# Target transverse speed of sound for Ac (fcc): search over share of Ac replaced by La

At which share of Ac replaced by La does the transverse speed of sound of Ac (fcc) reach 1.112 km/s, within 0.002 km/s? We answer this with r2SCAN calculations in the unnamed code. The setting can take the values 0, 25, 50, 87.5 and 100 %, and runs at intermediate settings are not possible.

Starting from 50 %, the calculation returns 1.277 km/s. Too high, but a single run does not tell us the direction. At 100 % the result is 1.371 km/s. Wrong direction: the next run goes to 25 %, on the opposite side, and yields 1.111 km/s. This is within the tolerance, so the search stops here. Between the calculated points, 1.112 km/s itself would fall at roughly 25.2 %.